### Searching among crystals of space group Amm2 for a target Debye temperature

Calculations with SevenNet-0 in SevenNet 0.13.0 are used, one candidate at a time, to find which of 11 crystals of space group Amm2 has a Debye temperature of 405 K to within 10 K.

Values of the mean nearest-neighbour distance, known from earlier calculations, are collected below for all candidates.

```
candidate   mean nearest-neighbour distance (Å)
K2CuAuO4                                 2.0787
Nb4Cr4CN3                                2.0543
Y4ZrHfO10                                2.1373
Ga4As3P                                  2.4326
Cu2AgSn                                  2.7404
In4As3P                                  2.6225
KHf2BiO6                                 2.1462
Al4As3P                                  2.4277
MnFe2Ni3B6                               1.9471
Nb3Mo2C2N3                               2.2190
Ga3InSbAs3                               2.5353
```

The choice of the next candidate draws on earlier results for crystals of space group Amm2: there, a larger mean nearest-neighbour distance mostly accompanies a lower Debye temperature.

With MnFe2Ni3B6 as the first candidate, the result is 495 K.

To bring the value down, the next candidate is Y4ZrHfO10, whose mean nearest-neighbour distance is larger at 2.1373 Å. The result is 404 K.

Since the result is close enough to the target of 405 K, this is the crystal sought, found after two runs.